# Selecting from crystals of the CsCl type by density

From a set of 17 crystals of the CsCl type, a crystal with a density of 3.993 g/cm³, within 0.400 g/cm³, is to be found. For this, WC calculations in GPAW are carried out on one candidate after another.

The mean atomic mass is already known for each candidate and is listed in the following table.

```
candidate  mean atomic mass (u)
NbAg                      100.4
MgMn                       39.6
YHg                       144.7
ZnAg                       86.6
LaMg                       81.6
AlCo                       43.0
TiCu                       55.7
LiHg                      103.8
GaAg                       88.8
MgAg                       66.1
LiMg                       15.6
TiNb                       70.4
CoSn                       88.8
GeSe                       75.8
FePd                       81.1
NbPt                      144.0
HgO                       108.3
```

Earlier results for crystals of the CsCl type show that those with a higher mean atomic mass mostly have a higher density. This guides the choice of candidates.

The first calculation concerns NbAg. Its density comes out at 9.558 g/cm³.

Since the value exceeds the target, the next candidate should have a lower mean atomic mass. The calculation for AlCo, whose mean atomic mass is 43.0 u, gives 6.276 g/cm³.

This is above the target, so a crystal with a lower mean atomic mass is taken next. The choice is LiMg, whose mean atomic mass is 15.6 u, and it gives 1.286 g/cm³.

Joining the last two results by a straight line places the target near a mean atomic mass of 30.5 u. Among the candidates left, MgMn (39.6 u) is the closest, and its calculation yields 4.220 g/cm³.

This satisfies the tolerance, so the crystal is the one sought. The search required four runs in total.